**Biaxial strain in the (111) plane and the mean nearest-neighbour distance of SrVO3 (cubic perovskite)**

Target: a mean nearest-neighbour distance of 2.059 Å (within 0.001 Å) for SrVO3 (cubic perovskite). The biaxial strain in the (111) plane is varied and each setting is calculated with PBEsol in VASP. Calculations are available only at -0.5, 0, +0.5 and +1 %.

First run: +0.5 %, giving 2.069 Å. The current result is too high, and stretching a crystal usually moves its atoms apart. The search therefore moves to 0 %. This gives 2.066 Å. Continuing in the same direction, the run at -0.5 % gives 2.059 Å. This satisfies the tolerance. No more settings are tried.